We want the volume per atom of ScAlGa2O6 (R3) to come to 9.89 Å³, within 0.02 Å³, and ask which biaxial strain in the (0001) plane achieves this. The answer comes from CHGNet 0.3.0 calculations in the chgnet package. Only the settings -3, -2, -1 and 0 % are open to calculation, and no values in between can be tried.

Our first calculation is made at 0 %. It gives 10.10 Å³. So far the value is too high. Physics gives a clear hint here: stretching a crystal usually gives it more volume. Following that hint, we move to -1 % and obtain 9.99 Å³. Drawing a straight line through the last two results, we expect the target at roughly -1.9 %. We run at -2 %, the closest available setting, and obtain 9.89 Å³. This meets the tolerance, and no further runs are needed.

The table below lists all runs described above, in the order in which they were carried out.

| strain (%) | volume per atom (Å³) |
|---|---|
| 0 | 10.10 |
| -1 | 9.99 |
| -2 | 9.89 |